Formation energy across crystals that contain carbon: a targeted search

Target: a formation energy of 1.1203 eV/atom ± 0.0500 eV/atom. Candidates: 14 crystals that contain carbon. Method: PET-OMat-S, UPET, one candidate per run. The candidates and their mean nearest-neighbour distance, as obtained in earlier calculations, are set out below.

```
candidate           mean nearest-neighbour distance (Å)
Ta5C6 (P6_3/mcm)                                 2.2050
Ca3SeC (Pm-3m)                                   2.6799
CrC2 (P6_422)                                    1.8896
CrMoCN (P-6m2)                                   2.0777
ErHfC4 (Pmmm)                                    1.8986
Si6GeSn2C3 (P1)                                  1.9496
Ta2W2CN3 (P3m1)                                  2.1993
ZrSi5Ge4C2 (Cm)                                  2.1412
Si5GeSnC3 (Cm)                                   2.0085
Hf2TiCN2 (Imm2)                                  2.2177
TaNb4C5 (P-6m2)                                  2.2781
TaVC2 (I4_1/amd)                                 2.1477
Ti3SnC2 (P6_3/mmc)                               2.2629
Mn3C (Pnma)                                      1.9683
```

Among crystals that contain carbon, earlier calculations indicate that a larger mean nearest-neighbour distance usually goes with a lower formation energy, and the search is guided accordingly. The calculation of Ta5C6, as first candidate, yields −0.2338 eV/atom. The result falls short of the target. The next candidate therefore has a smaller mean nearest-neighbour distance: ErHfC4 (1.8986 Å), which gives 0.2777 eV/atom. This is too low, so a crystal with a smaller mean nearest-neighbour distance is taken next: CrC2, with 1.8896 Å. It gives 1.1088 eV/atom. This crystal meets the target of 1.1203 eV/atom, which concludes the search after three runs.